## On the dependence of the maximum atomic spin moment of SrFe2PbO6 (P4/mmm) on pressure

For SrFe2PbO6 (P4/mmm), we seek the pressure that brings the maximum atomic spin moment to 2.41 μB, allowing a deviation of 0.01 μB. The values come from VASP calculations with LDA. Calculations are available at 0, 2, 4 and 8 GPa and at no other settings.

A first calculation is made at 0 GPa and returns 2.52 μB. The first run was placed at one end of the range of settings, and its result came out too high. Only settings on one side are left to try, so the search moves to 2 GPa, which gives 2.48 μB. A linear estimate from the last two results puts the target near 5.5 GPa. The closest setting that can be used is 4 GPa, where the result is 2.41 μB. Since this falls within the tolerance, the search is complete.